Screening crystals of space group R3m that contain silicon by elastic constant C12

Which of 9 crystals of space group R3m that contain silicon has an elastic constant C12 of 115.3 GPa, within 3.0 GPa? To find out, I calculated the elastic constant C12 of the candidates one at a time with PET-OMat-S in UPET.

As a starting point, here are the formation energies of the candidates from earlier calculations.

\begin{tabular}{lr}
\hline
candidate & formation energy (eV/atom) \\
\hline
Si9Ge & 0.008 \\
HfNbSiC & -0.583 \\
Si5Ge3Sn3C5 & 0.466 \\
Ta2Si3C5 & -0.053 \\
TaAlSiC & -0.172 \\
CoNiMoSi3 & -0.252 \\
TiCoNi3Si10 & -0.361 \\
Si9C & 0.181 \\
Si13Ge & 0.004 \\
\hline
\end{tabular}

For crystals of space group R3m that contain silicon, earlier results indicate that the elastic constant C12 is mostly lower where the formation energy is higher. The choice of candidates followed this.

For Si9C, the first candidate, the result was 52.2 GPa. That is too low, so I took a crystal with a lower formation energy next: TiCoNi3Si10, with a formation energy of -0.361 eV/atom. It gave 115.8 GPa. That result identifies the crystal I was looking for, and no further candidates were examined.